The question here is at which biaxial strain in the (0001) plane the density of CdAs2O6 (P-31m) reaches 5.906 g/cm³, within 0.010 g/cm³. We answer it with PBEsol calculations in VASP 6.6.1. Runs can only be done at the following settings: 0, +1, +2 and +3 %.

The first result, at +1 %, is 5.835 g/cm³. We know that stretching a crystal usually lowers its density. With the current value too low, that points toward 0 %, which comes out at 5.899 g/cm³. This is close enough to the target of 5.906 g/cm³, which ends the search after two runs.